The task is to find which of 9 crystals of space group P-3m1 has a minimum direct gap of 0.90 eV, within 0.08 eV. The minimum direct gap is calculated for one candidate at a time with rSCAN in GPAW 26.7.0. These calculations start from structures relaxed with another method, r2SCAN. Each candidate's mean atomic mass is available in advance and appears in the table below.

```json
[
  {"candidate": "Pb3Te2Se", "mean atomic mass (u)": 159.30},
  {"candidate": "YIn5N6", "mean atomic mass (u)": 62.25},
  {"candidate": "YGa5N6", "mean atomic mass (u)": 43.46},
  {"candidate": "Si2Ge", "mean atomic mass (u)": 42.93},
  {"candidate": "Li2SnN2", "mean atomic mass (u)": 32.12},
  {"candidate": "Li2HfN2", "mean atomic mass (u)": 44.08},
  {"candidate": "YAl5N6", "mean atomic mass (u)": 25.65},
  {"candidate": "Pb3Se2S", "mean atomic mass (u)": 135.27},
  {"candidate": "Li2TiN2", "mean atomic mass (u)": 17.95}
]
```

The choice of candidate follows a trend from earlier results for crystals of space group P-3m1: where the mean atomic mass is higher, the minimum direct gap is mostly smaller. First calculated is Li2HfN2. Its minimum direct gap comes out as 3.15 eV. Since the value is above the target, a crystal with a higher mean atomic mass is chosen next. This is Pb3Se2S, at 135.27 u, and it gives 0.61 eV. The result is too low, so the next candidate has a lower mean atomic mass: YIn5N6, with 62.25 u. It gives 0.83 eV. The result is close enough to the target, and the search stops at this crystal.